## Adjusting the biaxial strain in the (0001) plane to give Hf3V2N5 (R-3m) a chosen volume per atom

For Hf3V2N5 (R-3m), the task is to find the biaxial strain in the (0001) plane at which the volume per atom comes to 10.218 Å³, give or take 0.020 Å³. The runs were done with PBEsol in VASP 6.6.1. Since the calculations can only be done at 0, +1, +2 and +3 %, the question really comes down to which of these settings gets closest.

The first run, at +1 %, gives 10.342 Å³. The current result is too high, and stretching a crystal usually gives it more volume. Putting those two together, the next setting to try was 0 %. It gave 10.227 Å³. Since this is within the tolerance, the search is finished, with two runs in total.